Which of these 12 crystals of space group P2_1/c has a shear modulus of 99 GPa, within 3 GPa? I calculate the shear modulus one candidate at a time, with PET-OMat-S in UPET. Known mean nearest-neighbour distances of the candidates, from earlier calculations:

```
candidate   mean nearest-neighbour distance (Å)
MgAs2P2                                  2.3799
CdNiSb4                                  2.6231
HfO2                                     2.0802
Al9Pt2                                   2.5738
Rb2SrPbBr6                               3.1417
VO2                                      1.9803
TiO2                                     1.9141
ZrO2                                     2.0979
TiNbS4                                   2.4072
NiPtAs4                                  2.4303
La2SnPbS6                                2.6854
SrSnS2                                   2.7545
```

Previous results for crystals of space group P2_1/c link mean nearest-neighbour distance and shear modulus. Those with a larger mean nearest-neighbour distance mostly have a lower shear modulus, and I choose on that basis.

Starting with MgAs2P2: 25 GPa.

Below target. The next choice is VO2, with a smaller mean nearest-neighbour distance of 1.9803 Å, giving 98 GPa.

So this is the one, and I stop here.